Target: a strain normal to the plane of -1.402 % for Fe4Co3Ni (I4/mmm), give or take 0.200 %. The setting to find is the biaxial strain in the (100) plane. Calculations are done with PET-OMat-S in UPET. The available settings are -2.4, -1.2, +1.2 and +2.4 %. There are no runs at any other setting.

The first calculation, at -2.4 %, yields 1.931 %. Current value: too high. The physics says that a crystal that is stretched in a plane usually gets thinner across it, so the next setting is +1.2 %, and it yields -0.494 %. A straight line through the last two runs reaches the target at about +2.5 %. The nearest available setting is +2.4 %, which gives -1.478 %. That is close enough to -1.402 %, within the tolerance, so the search ends after three runs.